The aim is to find which of 14 crystals that contain tellurium has a density of 6.67 g/cm³, within 0.20 g/cm³. The density is calculated with PBE in VASP 6.6.1, one candidate at a time.

The table lists the known mean atomic mass of every candidate.

```
candidate,mean atomic mass (u)
ScAgTe2 (R-3m),102
Ca3Ru2Te (P6/mmm),75
Cd2Te (antifluorite),117
Si2Bi2Te (P-3m1),120
GeSb2Te4 (P4/mmm),118
SrCaTe2 (R-3m),96
Rb2P2Te (Pmmm),72
Bi2Te5 (P6/mmm),151
MgCd5Te6 (P1),113
In4TeS (Cmmm),103
BeTe (P4mm),68
Si3Bi2Te2 (P4mm),108
Cd2HgTe3 (I4/mmm),135
Ga2As2Te (P4/mmm),83
```

Among crystals that contain tellurium, a higher mean atomic mass has mostly gone with a higher density in earlier results. The search uses this as a guide.

The first candidate is Ca3Ru2Te, with a density of 3.03 g/cm³. The result is too low. Next is Cd2HgTe3, whose mean atomic mass is higher (135 u), giving 7.75 g/cm³. The last two results, joined by a straight line, point to a mean atomic mass of about 121 u. The nearest candidate left is Si2Bi2Te (120 u), which gives 6.58 g/cm³. This lies within tolerance, so this crystal is the one sought.